## The pressure at which Cs2Pb2Br3Cl3 (P-4m2) reaches a target minimum direct gap

For Cs2Pb2Br3Cl3 (P-4m2), the pressure is to be found at which the minimum direct gap comes to 1.40 eV ± 0.02 eV. Each setting is calculated with PBE+D3 in CP2K. Structural relaxation was not part of these runs. It had been done before, with PBEsol. We can perform runs at 0, 1, 2 and 4 GPa, but at no other settings.

The first run, at 0 GPa, gives 1.58 eV. The value obtained at the extreme setting used first is too high. This leaves only the settings on one side to be examined, beginning with 2 GPa, for which the calculation gives 1.22 eV. The last two runs, joined by a straight line, point to roughly 1.0 GPa. The closest setting that can be used is 1 GPa, and it yields 1.39 eV. The deviation from the target is now within the tolerance. The search therefore ends after three runs.